We ask at which biaxial strain in the (100) plane the minimum direct gap of Mg2SiSnAs4 (I-4) reaches 1.98 eV, within 0.01 eV, and answer this with calculations using HSE06 in VASP. We restrict the runs to -2, -1, 0, +1 and +2 %, and no intermediate settings are computed.

The first run, at 0 %, gives 1.91 eV. The value lies below the target. One run alone does not reveal the direction, so we try −1 % next and obtain 1.95 eV. The two most recent runs define a straight line that meets the target at about −1.8 %. The run at −2 %, the nearest available setting, gives 1.98 eV. This is within the tolerance of the target value, so the search ends.